**Exercise: matching an effective electron mass within a set of crystals that contain magnesium**

Suppose an effective electron mass of 0.089 mₑ is required, within 0.010 mₑ. Which of 14 crystals that contain magnesium provides it? We calculate candidates one at a time, using SIESTA 5.4.2 with PBE. These values were computed on structures relaxed beforehand with PBEsol. Before starting, we collect the band gap of each candidate from earlier calculations in a table.

| candidate | band gap (eV) |
|---|---|
| MgZn2CdO4 (P3m1) | 0.64 |
| Mg2SiSnN4 (Pc) | 2.37 |
| Mg3As2 (Pn-3m) | 0.63 |
| MgIn2S4 (spinel) | 1.84 |
| MgZn2CdS4 (P3m1) | 2.11 |
| MgSiO3 (C2/m) | 4.54 |
| MgAg2C2O6 (R-3) | 1.46 |
| Mg2ZnCdO4 (P4mm) | 0.74 |
| MgCdCu4Si2Se8 (Pm) | 0.76 |
| MgCd4Te5 (I-4m2) | 1.16 |
| MgAl2O4 (spinel) | 5.32 |
| Mg3BeO4 (P3m1) | 3.98 |
| MgCd3S4 (R3m) | 1.62 |
| SrMgO2 (Pnma) | 3.13 |

Earlier results for crystals that contain magnesium show that those with a larger band gap mostly have a larger effective electron mass. This guides the choice of the next candidate.

We begin with MgSiO3 and obtain 0.426 mₑ. To bring the value down, MgCd4Te5 is calculated (band gap 1.16 eV, smaller): 0.092 mₑ. With this crystal the search ends after two runs.